# Worked example: choosing from films with (11-20) faces by electron affinity

Here we search 10 films with (11-20) faces for an electron affinity of 3.62 eV, allowing 0.06 eV either way. Every calculation is a PBE0 run in the unnamed plane-wave code, made for one candidate before moving on. All geometries were taken from earlier relaxations with PBE.

From earlier calculations, the band gap of each candidate is already known, as listed below.

```
candidate           crystal structure    film  band gap (eV)
In2CS(11-20)                      R3m   5.8 Å           1.66
Ga5As2P3(11-20)                   R3m   7.9 Å           2.51
MgTiO3(11-20)                     R-3  10.2 Å           5.27
Sc2SeC(11-20)                     R3m   7.6 Å           2.39
Al2Ga2SbAs3(11-20)                R3m  10.4 Å           1.84
Zn2Cd2Te3Se(11-20)                R3m  11.1 Å           2.72
Ga3InSb4(11-20)                   R3m  11.2 Å           1.61
Ga4SbAsP2(11-20)                  R3m  10.2 Å           1.90
KYF4(11-20)                      R-3m   6.0 Å           8.94
Cd3Hg2SeS4(11-20)                 R3m   8.5 Å           2.65
```

Earlier results for films with (11-20) faces show that those with a larger band gap mostly have a smaller electron affinity. We use this to guide the choice. Starting with In2CS(11-20), the calculation gives 3.81 eV. That is too high, so we turn to a crystal with a larger band gap: Sc2SeC(11-20), whose band gap is 2.39 eV. It gives 2.21 eV. A linear estimate from the last two results points to a band gap of roughly 1.75 eV. Among those not yet tried, Al2Ga2SbAs3(11-20) lies nearest with 1.84 eV, and we obtain 3.78 eV. A straight line through the last two results puts the target at a band gap of about 1.90 eV. Of the candidates left, Ga4SbAsP2(11-20) (1.90 eV) comes nearest, and it gives 3.64 eV. That matches the target of 3.62 eV, so this crystal is the one sought.